The aim is a density of 5.32 g/cm³ for ZnAg2SnS4 (I-42m), within 0.02 g/cm³, by changing the pressure. Each setting was calculated with PET-OMAD-S, using UPET 0.3.1. Since the calculations can only be done at 0, 1.5, 3, 4.5 and 6 GPa, the question really comes down to which of these settings gets closest.

At 0 GPa, the starting point, the result is 4.93 g/cm³.

The current result is too low, and pressure raises the density. Putting those two together, the next setting to try was 1.5 GPa. It gave 5.04 g/cm³.

A linear estimate from the last two runs suggests 5.3 GPa. I ran the nearest available setting, 6 GPa, and got 5.33 g/cm³.

This result is within the tolerance, which ends the search.